This search goes through 9 crystals that contain vanadium to find one whose maximum atomic spin moment is 2.777 μB, within 0.040 μB. Candidates are run one at a time with r2SCAN in VASP. The following table gives the density of states near the Fermi level for each candidate, as obtained in earlier calculations.

```
candidate             DOS within 0.2 eV of the Fermi level (states/eV per atom)
VPb2O4 (I4/mmm)                                                           0.229
SrCaZrVO6 (F-43m)                                                         0.322
RbV2BiO6 (I-42m)                                                          0.317
VCl2 (fluorite)                                                           0.858
Ba2VPN4 (P4mm)                                                            0.189
VNiAs (half-Heusler)                                                      0.718
V2Co4Si3Ge (Amm2)                                                         0.757
BaSrZrVO6 (F-43m)                                                         0.345
TaVN2 (P4/mmm)                                                            0.502
```

In earlier results for crystals that contain vanadium, the maximum atomic spin moment has mostly been larger where the density of states near the Fermi level is higher, so the density of states near the Fermi level serves as a guide for picking candidates. We start with SrCaZrVO6, which gives 0.961 μB. The target lies above this result, so the search continues with VCl2, which has a higher density of states near the Fermi level of 0.858 states/eV per atom. It yields 2.755 μB. With 2.755 μB, VCl2 meets the target. In total we needed two runs.